Goal: among 12 crystals that contain boron, one with a shear modulus of 77.5 GPa, within 6.0 GPa. I run PET-OMAD-S in UPET on the candidates one after the other.

Earlier calculations give the following formation energies for the candidates:

```
candidate	formation energy (eV/atom)
Mg4AlInB12 (Immm)	0.01
Ti2TaB6 (R-3m)	-1.02
AlB3P4 (P-43m)	-0.22
AlB2SbAsP (Cm)	0.06
InB2N3 (Cm)	-0.71
AlGaBP3 (P3m1)	-0.24
GaInB2N4 (P3m1)	-0.25
InBAsN (R3m)	-0.13
Hf3TaB8 (P6/mmm)	-0.98
Ga2BSb3 (P3m1)	0.17
Ge2B13 (R-3m)	0.33
BP (wurtzite)	-0.43
```

I go by a trend among crystals that contain boron: a higher formation energy usually comes with a lower shear modulus.

Candidate 1 is AlB2SbAsP. Result: 57.2 GPa. That is too low, so next is a crystal with a lower formation energy: InBAsN, at −0.13 eV/atom. It gives 61.1 GPa. By a straight line through the last two points, the target lies at a formation energy of about −0.93 eV/atom. Of the candidates left, Hf3TaB8 is closest with −0.98 eV/atom. It gives 205.7 GPa. The last two results point, along a straight line, to a formation energy near −0.23 eV/atom. I ran AlGaBP3, whose formation energy is −0.24 eV/atom, and got 54.1 GPa. Linear estimate: formation energy about −0.35 eV/atom. Nearest remaining: BP, −0.43 eV/atom. Result: 137.6 GPa. The linear estimate from the last two results is a formation energy of about −0.29 eV/atom. The closest remaining candidate is GaInB2N4, at −0.25 eV/atom, which gives 77.8 GPa. That matches 77.5 GPa within tolerance, so I have my crystal.